At which biaxial strain in the (0001) plane does the density of TiCoSi (P-62m) reach 5.906 g/cm³, within 0.005 g/cm³? Calculations with r2SCAN in the unnamed plane-wave code answer this. The settings available for runs are -0.5, 0, +0.5 and +1 %, and no others.

First run: at +1 %, the value is 5.810 g/cm³. The value so far is too low. We know that stretching a crystal usually lowers its density. This points to +0.5 % as the next setting. It gives 5.842 g/cm³. By a linear estimate, the target lies at about −0.50 %. The next run is at −0.5 %, the nearest available setting. It yields 5.909 g/cm³. This falls within the tolerance of the target value, 5.906 g/cm³. The search ends after three runs.